## Finding the strain along [001] under uniaxial stress that gives BiClO (P4/nmm) its wanted birefringence

This search asks at which strain along [001] under uniaxial stress BiClO (P4/nmm) reaches a birefringence of -0.26, within 0.01. VASP with PBE+D3(BJ) supplies the values. Only the settings -2, -1, 0, +1 and +2 % are available for a run, and the search stays within them.

We start at +1 % and obtain -0.29. The value is too low, but one run cannot tell us the direction. So we try −1 % and obtain -0.26. This lies within the tolerance, so the search stops after two runs.